Calculations with PBE in Quantum ESPRESSO, done for one candidate at a time, are used to find which of 13 films with (010) faces has a density of states near the Fermi level of 0.449 states/eV per atom, within 0.020 states/eV per atom.

Known values of mean nearest-neighbour distance, from earlier calculations, are collected in the table below for all candidates.

```
candidate        crystal structure    film  mean nearest-neighbour distance (Å)
Mo2C(010)                     Pbcn  12.1 Å                                 2.08
PdSe2(010)                    Pa-3  12.5 Å                                 2.48
ZrHfSi2(010)                Pmc2_1  10.6 Å                                 2.57
HfTiN(010)                  Pmn2_1  10.4 Å                                 2.13
TiRuO4(010)                   Cmmm  10.0 Å                                 1.92
ZrHf4N5(010)                  Immm   6.8 Å                                 2.21
Ti6CN5(010)                   C2/m  13.6 Å                                 2.07
CoNiSiGe(010)               Pmc2_1  17.8 Å                                 2.30
AgW2(010)                     Fmmm   6.6 Å                                 2.68
W5Mo(010)                     Cmmm   6.8 Å                                 2.70
ZrHfCo4Si4(010)               C2/m   3.7 Å                                 2.32
ScMnAu4(010)                  C2/m   3.6 Å                                 2.66
TiMo(010)                     Cmmm   7.0 Å                                 2.68
```

Earlier results for films with (010) faces show that those with a larger mean nearest-neighbour distance mostly also have a higher density of states near the Fermi level. This guides the choice of candidates.

1. The search begins with Mo2C(010), which gives 0.658 states/eV per atom.
2. This is too high, so a crystal with a smaller mean nearest-neighbour distance comes next: TiRuO4(010), whose mean nearest-neighbour distance is 1.92 Å. It gives 0.463 states/eV per atom.

That is close enough to 0.449 states/eV per atom, so the search stops after two runs.